We ask at which biaxial strain in the (001) plane the density of K2WO4 (C2/m) reaches 4.295 g/cm³, within 0.008 g/cm³, and answer this with calculations using PBEsol in VASP 6.6.1. Only the settings -0.8, 0, +0.8 and +1.6 % enter the calculations, so the answer must come from among them.

A first run at 0 % returns 4.242 g/cm³. The value so far is too low. Since stretching a crystal usually lowers its density, the search moves to -0.8 %, which gives 4.294 g/cm³. This meets the target of 4.295 g/cm³ within the tolerance, so no further runs are needed.